Search among crystals that contain nickel for a target mean nearest-neighbour distance

Goal: find among 15 crystals that contain nickel a crystal whose mean nearest-neighbour distance is 2.32 Å, within 0.01 Å. Each candidate was calculated separately with WC in SIESTA.

The table below gives the known mean atomic mass of each candidate.

```json
[
  {"candidate": "NiRuSi4", "structure": "R-3m", "mean atomic mass (u)": 45.35},
  {"candidate": "Ni3Pd", "structure": "Cu3Au type", "mean atomic mass (u)": 70.62},
  {"candidate": "Ni2Pt2SiGe", "structure": "P4mm", "mean atomic mass (u)": 101.38},
  {"candidate": "Ni3PtSi4", "structure": "Cmc2_1", "mean atomic mass (u)": 60.44},
  {"candidate": "NiRu2Mo", "structure": "P2/m", "mean atomic mass (u)": 89.20},
  {"candidate": "NiPdO2", "structure": "R-3m", "mean atomic mass (u)": 49.28},
  {"candidate": "AlNi2Ge", "structure": "P4/mmm", "mean atomic mass (u)": 54.25},
  {"candidate": "Ni3Sn2Bi2", "structure": "C2/m", "mean atomic mass (u)": 118.78},
  {"candidate": "Ni3Sb4", "structure": "C2/m", "mean atomic mass (u)": 94.73},
  {"candidate": "NiAg2Sn", "structure": "F-43m", "mean atomic mass (u)": 98.29},
  {"candidate": "Cd2CoNiSb8", "structure": "P-1", "mean atomic mass (u)": 109.71},
  {"candidate": "ZnNi", "structure": "P4/mmm", "mean atomic mass (u)": 62.04},
  {"candidate": "InNi2CuSb", "structure": "P3m1", "mean atomic mass (u)": 83.50},
  {"candidate": "InNi2AgSb", "structure": "P3m1", "mean atomic mass (u)": 92.37},
  {"candidate": "NiCu3", "structure": "I4/mmm", "mean atomic mass (u)": 62.33}
]
```

We used a trend from earlier results for crystals that contain nickel: those with a higher mean atomic mass mostly have a larger mean nearest-neighbour distance.

The first candidate was NiRu2Mo, and its mean nearest-neighbour distance came out as 2.54 Å.

The value was above the target. We moved to a lower mean atomic mass and took NiCu3 (62.33 u), which gave 2.48 Å.

Too high. The next candidate, NiPdO2, had a lower mean atomic mass of 49.28 u and came out at 1.94 Å.

A linear estimate gave about 58.46 u for the mean atomic mass. The closest candidate left was Ni3PtSi4, with 60.44 u, and it came out at 2.31 Å.

This crystal met 2.32 Å, which ended the search after four runs.